Here the density of CuBr (zinc blende) should come out at 4.77 g/cm³, within 0.01 g/cm³. The unknown is the biaxial strain in the (111) plane. We search for it with GFN1-xTB runs in tblite 0.8.0. Calculations can be run at -1, 0, +1 and +2 %, and at no other setting.

Run one, at 0 %, returns 4.86 g/cm³.

The current value is too high. It is known that stretching a crystal usually lowers its density. This points towards +1 %, which gives 4.82 g/cm³.

A straight line through the last two runs reaches the target at about +2.3 %. The nearest setting available is +2 %. It gives 4.77 g/cm³.

The target is met at +2 %, with 4.77 g/cm³. In total we needed three runs.

For reference, the runs are set out below in the order in which they were done.

| strain (%) | density (g/cm³) |
|---|---|
| 0 | 4.86 |
| 1 | 4.82 |
| 2 | 4.77 |